Volume per atom of Ti3N2O3 (Cmc2_1) as a function of biaxial strain in the (001) plane, and where it meets the target

At what biaxial strain in the (001) plane does the volume per atom of Ti3N2O3 (Cmc2_1) come to 11.84 Å³, within 0.02 Å³? The runs below, done with PET-OMat-S in UPET, answer this. I should say that runs are possible at 0, +0.8, +1.6 and +2.4 % and at nothing in between.

At +1.6 %, the first calculation gave 11.97 Å³. Up to now the value is too high. It is known that stretching a crystal usually gives it more volume. Following that, the search moves on to 0 %, where the result is 11.74 Å³.

Going by a straight line through the last two points, the target should be reached near +0.70 %. The nearest available setting, +0.8 %, gave 11.85 Å³. That meets the target within the tolerance, so there was no need to go further. In all, the search used three runs.

For reference, this is the full list of runs, in the same order as they were carried out.

```
strain (%)  volume per atom (Å³)
1.6                        11.97
0                          11.74
0.8                        11.85
```